Finding the biaxial strain in the (001) plane that gives BaSrRu2O6 (Imm2) a chosen density

This search looks for the biaxial strain in the (001) plane that gives BaSrRu2O6 (Imm2) a density of 7.120 g/cm³. The tolerance is 0.010 g/cm³. Each run uses PBEsol in Quantum ESPRESSO. The search is limited to -3, -2, -1 and 0 %. Runs cannot be made at any other setting.

First run: at -2 %, the value is 7.204 g/cm³.

So far the result is too high. Since stretching a crystal usually lowers its density, the search moves to -1 %. That run gives 7.122 g/cm³.

This is within the tolerance. The search ends.